Calculations with LDA in Elk 10.4.9 determine the biaxial strain in the (0001) plane at which Cd2SeS (P3m1) has a minimum direct gap of 0.38 eV, to within 0.01 eV. Before these calculations, all structures had been relaxed with PBE. The available settings are limited to -3.6, -2.4, -1.2 and 0 %.

Run 1 at 0 % yields 0.40 eV.

Run one sat at the edge of the available settings and came out too high. With one side left to search, -1.2 % is next. Result: 0.38 eV. The target is 0.38 eV, and this result is within tolerance. The search ends after two runs.